# A hunt through films that contain sulfur for a given work function

We have 8 films that contain sulfur and want one with a work function of 4.451 eV, give or take 0.040 eV. Each candidate gets its own LDA calculation in Quantum ESPRESSO.

Each candidate's mean nearest-neighbour distance comes from earlier calculations and appears in the table below.

| candidate | crystal structure | film | mean nearest-neighbour distance (Å) |
|---|---|---|---|
| Pb2SeS(010) | C2/m | 6.3 Å | 2.85 |
| ZrS(001) | P4/nmm | 21.4 Å | 2.56 |
| IrSbS(100) | Pmn2_1 | 7.7 Å | 2.34 |
| WMoC2S2(010) | Cm | 3.7 Å | 1.88 |
| Pb5SeS4(100) | I4/mmm | 6.3 Å | 2.77 |
| PdS2(010) | Pbca | 11.2 Å | 2.14 |
| Mn3SeS2(010) | Immm | 4.9 Å | 2.38 |
| Sc2SeS2(100) | I-4m2 | 11.3 Å | 2.43 |

The search draws on a trend in earlier results for films that contain sulfur. Those with a larger mean nearest-neighbour distance mostly show a smaller work function.

The search starts with PdS2(010). Its work function is 5.139 eV. To bring the value down, we try Sc2SeS2(100), with a mean nearest-neighbour distance of 2.43 Å, which is larger. It returns 5.860 eV. The result for Sc2SeS2(100) moves away from the target, against the rule of thumb, so the mean nearest-neighbour distance is not all that counts. The search continues. To bring the value down, we try Pb2SeS(010), with a mean nearest-neighbour distance of 2.85 Å, which is larger. It returns 4.463 eV. This crystal fits the target, and the search finishes after three runs.